**Determination of the biaxial strain in the (001) plane that yields a target strain normal to the plane in Ti3Sn (Cu3Au type)**

This section determines the biaxial strain in the (001) plane at which the strain normal to the plane of Ti3Sn (Cu3Au type) equals -1.70 % to within 0.30 %, using PBEsol calculations in CP2K 2026.2. Within the present scheme, calculations are possible exclusively at -1.6, -0.8, +0.8 and +1.6 %.

A first calculation at -1.6 % gives 2.85 %.

The current value is too high. It is known that a crystal that is stretched in a plane usually gets thinner across it. The search therefore moves to +0.8 %, which yields -1.52 %.

With this result inside the tolerance, the search ends.